# Search over the biaxial strain in the (0001) plane for a target volume per atom of WMoSe2S2 (P3m1)

To locate the biaxial strain in the (0001) plane giving a volume per atom of 18.43 Å³ (within 0.03 Å³) for WMoSe2S2 (P3m1), a series of GFN1-xTB calculations was run in tblite. The grid of settings comprised -1, -0.5, 0, +0.5 and +1 % only.

The first run, at 0 %, gave 18.11 Å³. The run so far had given a value that was too low. The next setting, +1 %, was taken on the side indicated because stretching a crystal usually gives it more volume. It yielded 18.43 Å³. The result met the target of 18.43 Å³ within the tolerance, so no further runs were made.